**Tuning the lattice parameter a of TiO2 (P4_2/mnm) by share of Ti replaced by Hf**

We look for the share of Ti replaced by Hf at which the lattice parameter a of TiO2 (P4_2/mnm) reaches 4.702 Å, within 0.010 Å, using PBEsol in ABINIT. Only the settings 0, 25, 50, 75 and 100 % are available for runs.

Starting at 100 %, the calculation yields 4.809 Å. Since the opening run used a limiting setting and its value was too high, only one side is left to try. Running 75 % next gives 4.754 Å. Next, a linear estimate: about 51 %. The nearest available setting is 50 %, and it gives 4.703 Å. The target of 4.702 Å is thus met within the tolerance after three runs.

All runs, in the sequence in which they were carried out, are collected here.

```
share replaced (%)  a (Å)
100                 4.809
75                  4.754
50                  4.703
```